We searched 11 crystals of space group R-3m for one with a maximum zone-centre phonon frequency without LO shift of 662.07 cm⁻¹, within 20.00 cm⁻¹, computing the maximum zone-centre phonon frequency without LO shift of each candidate in turn with PET-MAD-S 1.6 in UPET.

The mean nearest-neighbour distance of every candidate is available from earlier calculations and is collected here.

<table>
<tr><th>candidate</th><th>mean nearest-neighbour distance (Å)</th></tr>
<tr><td>TiZn2AuPd4</td><td>2.61</td></tr>
<tr><td>Nb4WSi5</td><td>2.54</td></tr>
<tr><td>In2GeTe4</td><td>2.91</td></tr>
<tr><td>NaAgF2</td><td>2.33</td></tr>
<tr><td>PtRu</td><td>2.72</td></tr>
<tr><td>Ra2SrP2O8</td><td>1.79</td></tr>
<tr><td>RbClF2</td><td>2.12</td></tr>
<tr><td>Zr2Hf2C3N</td><td>2.30</td></tr>
<tr><td>MgSn2As2</td><td>2.78</td></tr>
<tr><td>Al4Br7</td><td>2.54</td></tr>
<tr><td>Sc2Nb2CN3</td><td>2.21</td></tr>
</table>

The choice is guided by earlier results for crystals of space group R-3m, in which a larger mean nearest-neighbour distance mostly came with a lower maximum zone-centre phonon frequency without LO shift.

Starting with In2GeTe4, we obtain 158.36 cm⁻¹. The result is under the target, so the next choice was Zr2Hf2C3N, with its smaller mean nearest-neighbour distance of 2.30 Å. It gives 648.06 cm⁻¹. With this the target of 662.07 cm⁻¹ is met within the tolerance, and this crystal is the answer.